## Finding the biaxial strain in the (001) plane that gives GaInSnO5 (P2/m) the right volume per atom

This search looks for the biaxial strain in the (001) plane that brings the volume per atom of GaInSnO5 (P2/m) to 13.168 Å³, to within 0.030 Å³, using PBE in VASP. Runs are available at -4.5, -3, -1.5 and 0 % and at no other settings.

The first run, at −3 %, gives 12.972 Å³. It is known that stretching a crystal usually gives it more volume. Since the value found so far is too low, the search shifts accordingly to −1.5 %, where the result is 13.176 Å³. The run at −1.5 % gives 13.176 Å³, close enough to 13.168 Å³. The search is complete. Between the runs, the value would hit exactly 13.168 Å³ at about −1.56 %.